# A target volume per atom among crystals of space group R-3m that contain tungsten

Which of 13 crystals of space group R-3m that contain tungsten has a volume per atom of 15.12 Å³, within 0.20 Å³? We calculated the volume per atom one candidate at a time with PET-OMat-S in UPET 0.3.1. For each candidate the mean atomic mass was known beforehand, as the table shows.

```
candidate,mean atomic mass (u)
Ti2VMn4W,69
Ta2Ag3W3,155
MnW3,152
W2SiC,102
Zr2VMn4W,80
TiWSi2,72
Ta3W2C5,97
W2N,127
In2FeCu4W,90
Nb2WMo2,112
VWN2,66
FeW3,152
Hf2VMn4W,101
```

For crystals of space group R-3m that contain tungsten, earlier results show a larger volume per atom mostly where the mean atomic mass is higher, so this trend guides the search. The first candidate is W2N, whose volume per atom comes out as 12.23 Å³. The result is under the target, so the next choice was Ta2Ag3W3, with its higher mean atomic mass of 155 u. It gives 17.03 Å³. The value is above the target, and the next candidate therefore has a lower mean atomic mass. For MnW3, with 152 u, the result is 15.16 Å³. With this the target of 15.12 Å³ is met within the tolerance, and this crystal is the answer.